## Dependence of the mean nearest-neighbour distance of SiO2 (rutile) on biaxial strain in the (110) plane

The question addressed was at what biaxial strain in the (110) plane the mean nearest-neighbour distance of SiO2 (rutile) would be 1.7841 Å, with a tolerance of 0.0020 Å. It was answered by a series of PBEsol calculations in VASP 6.6.1. No settings other than 0, +1.5, +3 and +4.5 % could be used for the runs.

A first calculation was carried out at 0 % and gave 1.7680 Å.

The current value was too low, and because stretching a crystal usually moves its atoms apart, the search turned to the side this implied. At +1.5 % the result was 1.7850 Å. The value was within the tolerance, so the search concluded after two runs.